Among 11 crystals that contain cadmium, find one with a transverse speed of sound of 1.585 km/s to within 0.050 km/s. Each candidate needs its own Stillinger-Weber calculation in LAMMPS 22 Jul 2025.

We start from known values. Earlier calculations give the mean nearest-neighbour distance listed here for each candidate.

<table>
<tr><th>candidate</th><th>mean nearest-neighbour distance (Å)</th></tr>
<tr><td>CdHg2Te2S (P3m1)</td><td>2.66</td></tr>
<tr><td>Zn2CdTeS2 (P3m1)</td><td>2.45</td></tr>
<tr><td>Zn5Cd2HgS8 (Pm)</td><td>2.37</td></tr>
<tr><td>Zn3CdHgTe5 (Cm)</td><td>2.68</td></tr>
<tr><td>Zn2CdHg2Te5 (Imm2)</td><td>2.72</td></tr>
<tr><td>ZnCd2Hg2Se5 (Imm2)</td><td>2.58</td></tr>
<tr><td>ZnCdSe2 (P3m1)</td><td>2.49</td></tr>
<tr><td>ZnCdTe2 (I-42d)</td><td>2.69</td></tr>
<tr><td>Zn3CdSeS3 (Amm2)</td><td>2.40</td></tr>
<tr><td>CdTe (P6_422)</td><td>2.89</td></tr>
<tr><td>Cd6Se5S (R3)</td><td>2.58</td></tr>
</table>

Earlier results for crystals that contain cadmium show a pattern. Those with a larger mean nearest-neighbour distance mostly have a lower transverse speed of sound. This guides our choice.

Start with Cd6Se5S. The calculated transverse speed of sound is 2.418 km/s.

Too high. The next candidate should have a larger mean nearest-neighbour distance. We take CdTe (2.89 Å), which gives 1.175 km/s.

A smaller mean nearest-neighbour distance should bring the value up. So we try Zn2CdHg2Te5, at 2.72 Å. The result is 1.614 km/s.

This crystal meets the target of 1.585 km/s. The search is complete.